Which of these 12 films that contain nickel has a maximum atomic spin moment of 0.819 μB, within 0.100 μB? We calculate the maximum atomic spin moment for one candidate at a time, using PBE in SIESTA. Here is the density of states near the Fermi level for each candidate, as found in earlier calculations:

| candidate | crystal structure | film | DOS within 0.2 eV of the Fermi level (states/eV per atom) |
|---|---|---|---|
| Ni5Pd(100) | C2/m | 18.6 Å | 1.8 |
| Ni3Pd(100) | Pmmn | 6.3 Å | 2.1 |
| Fe3CoNiPt(010) | Amm2 | 5.6 Å | 1.1 |
| ZnAl3FeNi3(110) | P4mm | 10.3 Å | 0.7 |
| VNi4Si2Ge(100) | – | 9 Å, V at the surface | 0.7 |
| Co2Ni3Cu2(11-20) | R3m | 6.2 Å | 1.2 |
| CoNiCuIr(110) | Pmm2 | 4.2 Å | 1.2 |
| MnNi2Si(110) | Heusler | 8.1 Å | 0.6 |
| NiPd(11-20) | R-3m | 4.0 Å | 1.8 |
| FeNiPt(100) | Imm2 | 5.4 Å | 1.1 |
| Co3NiCu(010) | Imm2 | 5.3 Å | 1.3 |
| Fe3Ni(111) | Cu3Au type | 6.2 Å | 1.3 |

For films that contain nickel, a higher density of states near the Fermi level mostly goes with a smaller maximum atomic spin moment, as earlier results show. That helps us decide which candidate to try.

We start with Co3NiCu(010). Its maximum atomic spin moment comes out as 1.877 μB. To bring the value down, we go to a crystal with a higher density of states near the Fermi level: Ni5Pd(100), at 1.8 states/eV per atom. This gives 0.760 μB. That is the crystal we wanted. The search ends here.